For Li3N (P6/mmm), the biaxial strain in the (0001) plane is to be found at which the volume per atom comes to 10.836 Å³, with a tolerance of 0.040 Å³. The runs are done with AM05 in VASP. Runs may be carried out at -2, -1, 0, +1 and +2 %, and at no other settings.

The first run is made at 0 %, and 11.045 Å³ is obtained. Because stretching a crystal usually gives it more volume, a value that is too high indicates on which side the next setting should lie. The setting −1 % was taken and yielded 10.835 Å³. With 10.835 Å³ at −1 %, the target is reached. The search took two runs.